This section searches 14 crystals of three elements for one with an effective electron mass of 0.244 mₑ, within 0.050 mₑ, calculating one candidate at a time with PBEsol in VASP 6.6.1. With PBE, the crystal structures had been relaxed prior to the calculations reported here. For each candidate, earlier calculations provide the minimum direct gap:

```
candidate            minimum direct gap (eV)
AlInO3 (R32)                            2.54
Cs2BrCl (R-3m)                          4.31
Hf2GeO6 (C222)                          4.45
K6CdCl8 (Fm-3m)                         4.04
RbAg3O2 (P-3m1)                         1.38
Sc3BiO6 (R3)                            3.02
Ti2Sn3O10 (P-42_1m)                     1.42
K3PS4 (I-42m)                           2.60
Cd2SO4 (P2/c)                           2.35
Zn3Te2S (I-4m2)                         0.89
MgZnSe2 (R3m)                           1.43
Zr3HfS8 (I-42m)                         1.07
AlGa4As5 (I-4m2)                        0.39
Zn5TeS4 (I-4m2)                         0.97
```

Since earlier results for crystals of three elements show a larger effective electron mass mostly where the minimum direct gap is larger, the candidates are chosen with this in mind.

The first candidate is RbAg3O2, with an effective electron mass of 1.644 mₑ. Too high. Moving to a smaller minimum direct gap, the next choice is AlGa4As5 (0.39 eV), which yields 0.026 mₑ. Next is Zn3Te2S, with a minimum direct gap of 0.89 eV, closest among the remaining candidates to the estimate of 0.52 eV from a straight line through the last two results. It gives 0.091 mₑ. For Zr3HfS8, chosen for its larger minimum direct gap of 1.07 eV after a result that was too low, the calculation gives 0.250 mₑ. Since the result falls within the tolerance of the target, this crystal is the answer and the search ends.